Using PBEsol in VASP, I searched for the biaxial strain in the (0001) plane at which LaGaO3 (R-3c) has a birefringence of -0.0693, within 0.0010. Runs were only possible at 0, +1.2, +2.4 and +3.6 %, so the answer is limited to those points.

At 0 %, the first calculation comes out at -0.0615. With the first run at the end of the range already too high, the search could only move one way. Running +1.2 % gave -0.0691. That is within tolerance of the target, so the search stops here.